# Screening selenium vacancies for a chosen defect formation energy

Calculations with r2SCAN+D3(BJ) in VASP 6.6.1, one candidate at a time, are to find which of 11 selenium vacancies has a defect formation energy of 3.29 eV within 0.08 eV. The table below lists the maximum shift of a host atom of every candidate, taken from earlier calculations.

| candidate | crystal structure | defect | max. shift of a host atom (Å) |
|---|---|---|---|
| W2Mo2Se7S | P3m1 | Se vacancy (site 4 of 7), cell of 35 atoms | 0.10 |
| PtSnSe4 | P-3m1 | Se vacancy (next to 3 Sn), cell of 23 atoms | 0.63 |
| NbMoSe2S2 | P3m1 | Se vacancy (site 2 of 4), cell of 35 atoms | 0.07 |
| Hf2Sn2Se5S3 | Pm | Se vacancy (site 4 of 5), cell of 23 atoms | 0.41 |
| Sb8Se5S7 | Pm | Se vacancy (site 3 of 5), cell of 39 atoms | 0.78 |
| WMoTeSe3 | P3m1 | Se vacancy (site 1 of 3), cell of 23 atoms | 0.09 |
| GaInSe2 | P3m1 | Se vacancy (site 1 of 6), cell of 35 atoms | 0.29 |
| Hf2TiSe6 | C2/m | Se vacancy (next to 1 Hf and 2 Ti), cell of 26 atoms | 0.39 |
| NbMoSe4 | P-6m2 | Se vacancy (next to 3 Mo), cell of 23 atoms | 0.06 |
| W3MoSe7S | P3m1 | Se vacancy (site 2 of 7), cell of 35 atoms | 0.10 |
| W2Se3S | Pmn2_1 | Se vacancy (site 2 of 3), cell of 23 atoms | 0.13 |

Since earlier results for selenium vacancies mostly pair a larger maximum shift of a host atom with a lower defect formation energy, the search is steered accordingly.

For the Se vacancy in NbMoSe4, the first candidate, the defect formation energy comes out as 3.51 eV. Too high. Moving to a larger maximum shift of a host atom, the next candidate is the Se vacancy in W2Se3S (0.13 Å), which gives 3.12 eV. This result is too low, so a crystal with a smaller maximum shift of a host atom is taken next: the Se vacancy in NbMoSe2S2, with a maximum shift of a host atom of 0.07 Å. It gives 3.24 eV. This crystal matches the target, and the search ends here.